### Selection by mean nearest-neighbour distance within a set of crystals that contain magnesium

We sought to identify which of 15 crystals that contain magnesium has a mean nearest-neighbour distance of 2.0582 Å, to within 0.0300 Å, by calculating the mean nearest-neighbour distance of one candidate at a time with PET-OMat-S in UPET. The following table gives the known mean atomic mass of each candidate.

```
candidate           mean atomic mass (u)
MgSnO3 (R3c)                        38.2
Mg3Te2S (C2/m)                      60.0
Mg5TeSe3S (Imm2)                    51.8
MgGeN2 (Ima2)                       31.2
Mg4Se3S (P-43m)                     45.8
MgZrO3 (R3c)                        32.7
MgVAsP (P-3m1)                      45.3
Mg2Zn3CdO6 (P31m)                   37.8
CaMg2CdI2N2 (Cmm2)                  60.4
Ba3MgNb2O9 (P-3m1)                  51.1
MgZn3Te2Se2 (P3m1)                  79.2
MgZnNi (Imma)                       49.5
MgHg4S5 (I-4m2)                     98.7
Mg4SiGeO8 (P3m1)                    23.3
LaMgNi2S6 (Fm-3m)                   47.3
```

Among crystals that contain magnesium, earlier results show that a higher mean atomic mass generally goes with a larger mean nearest-neighbour distance. This trend guided the choice of candidates. The initial candidate was Mg4SiGeO8, whose mean nearest-neighbour distance came out at 1.8237 Å. The result lies below the target. The next candidate, MgSnO3, has a higher mean atomic mass (38.2 u) and gave 2.0612 Å. This crystal thus satisfies the target of 2.0582 Å and concludes the search.